Out of 12 crystals that contain copper, which one has a maximum zone-centre phonon frequency without LO shift of 231 cm⁻¹ within 6 cm⁻¹? Candidates are calculated one at a time with PBE in VASP 6.6.1 to answer this.

Here are the values of mean nearest-neighbour distance for the candidates, all from earlier calculations:

| candidate | mean nearest-neighbour distance (Å) |
|---|---|
| CuIr (P-3m1) | 2.63 |
| HfAlCu2 (P4mm) | 2.61 |
| CuAu3 (Cu3Au type) | 2.86 |
| CuAu (P4/mmm) | 2.74 |
| LiCuHBr (R3m) | 1.95 |
| InCuAuSn (P3m1) | 2.71 |
| CuSi3 (P-6m2) | 2.63 |
| AlCoCuPt (P4mm) | 2.51 |
| CuAgSn2 (P-3m1) | 2.73 |
| TiTaCuRu (F-43m) | 2.70 |
| CuAg2TeS3Cl (Cm) | 2.39 |
| NiCu2Ru (P4/mmm) | 2.54 |

Since earlier results for crystals that contain copper show that a larger mean nearest-neighbour distance mostly comes with a lower maximum zone-centre phonon frequency without LO shift, that relation is used to decide which candidate to try.

1. First up is AlCoCuPt, with a result of 306 cm⁻¹.
2. The result is too high, so a crystal whose mean nearest-neighbour distance is larger comes next. That is NiCu2Ru (2.54 Å), which gives 245 cm⁻¹.
3. Being too high, this calls for a candidate with a mean nearest-neighbour distance that is larger. HfAlCu2, at 2.61 Å, gives 281 cm⁻¹.
4. For HfAlCu2 the value went the wrong way despite the rule of thumb, which shows that the mean nearest-neighbour distance alone does not decide the outcome. Even so, the search goes on. As the result lies above the target, the search continues with CuIr, where the mean nearest-neighbour distance is larger at 2.63 Å, and obtains 232 cm⁻¹.

Since this meets the target value 231 cm⁻¹, the search is finished.